# Finding the pressure that gives ScS (rock salt) a wanted Drude plasma energy

We want the Drude plasma energy of ScS (rock salt) to be 6.808 eV, within 0.040 eV, and vary the pressure to get there. The calculations use PW91 in Quantum ESPRESSO 7.5. Only the following settings can be run: 0, 2, 4 and 8 GPa.

A first calculation at 8 GPa gives 6.906 eV. Next run: 2 GPa, which gives 6.615 eV. It was chosen because the first run used a setting at one end of the range and gave too high a value, so all remaining candidates lie on one side. The runs at 2 GPa and 8 GPa lie on either side of the target. We choose 4 GPa between them and obtain 6.718 eV. Settings 4 GPa and 8 GPa are neighbours, and their results bracket 6.808 eV. Neither is close enough. The nearest result comes from 4 GPa (6.718 eV). Linear interpolation puts the target near 5.9 GPa.